**A screen of crystals that contain tin for a chosen formation energy**

We search 12 crystals that contain tin for a formation energy of -2.59 eV/atom, within 0.10 eV/atom, and calculate the formation energy for one candidate at a time with r2SCAN in VASP. The table below lists the mean nearest-neighbour distance for each candidate, taken from earlier calculations.

| candidate | structure | mean nearest-neighbour distance (Å) |
|---|---|---|
| AuPdSn8 | C222 | 2.81 |
| CaCdSn6S8 | P-42m | 2.71 |
| SrAlSn | P6_3/mmc | 2.95 |
| Ge2Sn5C3 | P3m1 | 2.29 |
| Si4GeSnO12 | C2 | 1.64 |
| TiSnF6 | Fm-3m | 1.94 |
| ZrSi2Ge4SnO16 | Cm | 1.86 |
| ZnSn2O3 | P-3m1 | 2.35 |
| Li2SnF6 | P-31m | 1.99 |
| BaSrSnO4 | Cmc2_1 | 2.20 |
| K2SnI6 | P4/mnc | 3.08 |
| HgSnS2 | P-4m2 | 2.64 |

To choose the next candidate, I rely on earlier results for crystals that contain tin: those with a larger mean nearest-neighbour distance mostly have a higher formation energy.

We start with AuPdSn8, whose formation energy comes out at -0.06 eV/atom.

Because the result is too high, we move to a smaller mean nearest-neighbour distance and choose TiSnF6 (1.94 Å). Its result is -3.18 eV/atom.

A straight line through the last two results places the target at a mean nearest-neighbour distance of about 2.10 Å. Of the remaining candidates, BaSrSnO4 comes closest (2.20 Å), and it gives -2.65 eV/atom.

This matches -2.59 eV/atom within the tolerance, so the search ends here after three runs.